## Finding a crystal with a set density of states near the Fermi level among films that contain hafnium

Target: a density of states near the Fermi level of 0.35 states/eV per atom, within 0.02 states/eV per atom. Candidates: 13 films that contain hafnium. Each is calculated in turn with PBE in the unnamed plane-wave code. The mean nearest-neighbour distance of each candidate is known from earlier calculations. The values are listed below.

```
candidate         crystal structure                    film  mean nearest-neighbour distance (Å)
Zr2Hf2N3(11-20)                 R3m                   6.4 Å                                 2.12
HfWO4(010)                   Pmn2_1                   9.8 Å                                 1.97
ZrHf3N4(100)                   Imm2                   4.8 Å                                 2.11
Hf5C2N3(100)                   R-3m                  11.2 Å                                 2.18
HfVN2(001)                     Pmmn                   5.1 Å                                 2.10
HfNb2VC4(11-20)                 R3m                   7.9 Å                                 2.10
HfMoN2(11-20)                 P-6m2                   7.3 Å                                 2.07
HfTi3CN3(11-20)                 R3m                   7.7 Å                                 2.05
HfTi2(100)                     C2/m                  10.6 Å                                 2.85
HfNbO4(010)                    Pmmn                   3.6 Å                                 1.99
HfTa3V2C6(11-20)                  –  9 Å, Hf at the surface                                 2.13
Hf3V3Se4O8(110)                   –  7 Å, Se at the surface                                 2.05
Hf2InC(10-10)              P6_3/mmc                  14.4 Å                                 2.46
```

The choice of candidates relies on earlier results for films that contain hafnium. There, the density of states near the Fermi level mostly rises with the mean nearest-neighbour distance. Those with a larger mean nearest-neighbour distance mostly have a higher density of states near the Fermi level.

1. The first candidate is Zr2Hf2N3(11-20). Its density of states near the Fermi level comes out as 0.63 states/eV per atom.
2. The value lies above the target. So the next candidate should have a smaller mean nearest-neighbour distance. HfWO4(010) is chosen, at 1.97 Å. Its result is 0.35 states/eV per atom.

The tolerance is met. This crystal is the result of the search.